Target: maximum atomic spin moment of 1.22 μB, tolerance 0.10 μB. Candidates: 10 films with (100) faces that contain oxygen. Method: r2SCAN. Program: the unnamed code. Calculations are made one candidate at a time. For each candidate, the mean nearest-neighbour distance from earlier calculations is as follows.

```
candidate          crystal structure    film  mean nearest-neighbour distance (Å)
Sr2CoCu2S2O2(100)             I4/mmm   5.7 Å                               2.2244
BaY2NiO5(100)                   Immm   7.5 Å                               2.1815
VO2(100)                        Pnma   9.3 Å                               1.8114
TiNbO4(100)                    I-4m2   5.9 Å                               1.8977
Sr2Fe2Se2OF2(100)             I4/mmm   6.0 Å                               2.3209
Mg4NiO5(100)                    C2/m  17.1 Å                               2.0264
CaVO3(100)                      Pnma   8.0 Å                               1.9259
Sr2FeCuSO3(100)               P4/nmm   3.8 Å                               2.1217
NiAsO4(100)                   I4_1md   9.3 Å                               1.8051
CaRuO3(100)                     Pnma  11.1 Å                               2.0160
```

In earlier results for films with (100) faces that contain oxygen, crystals with a larger mean nearest-neighbour distance mostly also had a larger maximum atomic spin moment, and this is used to direct the search.

For Sr2Fe2Se2OF2(100), the first crystal calculated, the maximum atomic spin moment comes out as 3.61 μB.

The value is too high. CaVO3(100), with its smaller mean nearest-neighbour distance of 1.9259 Å, is calculated next and yields 1.26 μB.

This crystal meets the criterion, which concludes the search.